## Tuning the density of Si4SnC5 (I-4) by pressure

To find the pressure giving Si4SnC5 (I-4) a density of 4.464 g/cm³ (tolerance 0.020 g/cm³), a series of PBEsol calculations was run in VASP. Permitted settings for the runs: 0, 3, 6 and 12 GPa.

At 3 GPa, the calculated value is 4.352 g/cm³. Pressure raises the density, and the value so far is too low. The next run accordingly uses 12 GPa and yields 4.525 g/cm³.

A straight line through the last two points meets the target at about 8.8 GPa, so the next run is at 6 GPa, the nearest available setting. It gives 4.412 g/cm³. Settings 6 GPa and 12 GPa are adjacent among those available, and the target of 4.464 g/cm³ lies between their results. Neither result is within the tolerance. The closest is that of 6 GPa, at 4.412 g/cm³. Linear interpolation between the two results reaches 4.464 g/cm³ at about 8.8 GPa.